Which of 13 films with (100) faces that contain selenium has a surface energy of 0.287 J/m², within 0.020 J/m²? The surface energy is calculated for one candidate at a time, with PET-MAD-S 1.6 in UPET 0.3.1.

Each candidate has a known mean nearest-neighbour distance from earlier calculations. See the table.

| candidate | crystal structure | film | mean nearest-neighbour distance (Å) |
|---|---|---|---|
| Zn2HgTe2Se(100) | Imm2 | 8.6 Å | 2.5583 |
| Cd5SeS4(100) | Imm2 | 8.3 Å | 2.4957 |
| Sc2GeTe3Se(100) | Imm2 | 8.6 Å | 2.6974 |
| Ti2SeS(100) | Imm2 | 9.9 Å | 2.4904 |
| Pb5Te2Se3(100) | C2/m | 12.7 Å | 2.9155 |
| InAgSe2(100) | P4/nmm | 7.9 Å | 2.5734 |
| Bi2SeO2(100) | I4/mmm | 7.9 Å | 2.3000 |
| SnPb4Se5(100) | I4/mmm | 4.4 Å | 2.8123 |
| MgCuSe2(100) | Pmn2_1 | 4.0 Å | 2.3587 |
| CdCu2GeSe4(100) | I-42m | 8.6 Å | 2.3548 |
| Zn5SeS4(100) | Imm2 | 3.8 Å | 2.2611 |
| Pb3SeS2(100) | C2/m | 6.4 Å | 2.7134 |
| Cd2SeS(100) | Pmn2_1 | 4.2 Å | 2.4925 |

The rule for films with (100) faces that contain selenium is simple. A larger mean nearest-neighbour distance mostly comes with a lower surface energy. So mean nearest-neighbour distance guides the search.

First candidate: Zn5SeS4(100). Result: 0.425 J/m². This is too high, so we need a larger mean nearest-neighbour distance. CdCu2GeSe4(100) has 2.3548 Å. Its result is 0.748 J/m². CdCu2GeSe4(100) went the wrong way, against the rule of thumb. The mean nearest-neighbour distance alone does not decide the result. We continue. Being too high, this result points to a crystal with a larger mean nearest-neighbour distance. The choice falls on Sc2GeTe3Se(100) (2.6974 Å), which yields 0.207 J/m². This is too low, so we need a smaller mean nearest-neighbour distance. Zn2HgTe2Se(100) has 2.5583 Å. Its result is 0.283 J/m². The result meets 0.287 J/m². This is the crystal we sought, found after four runs.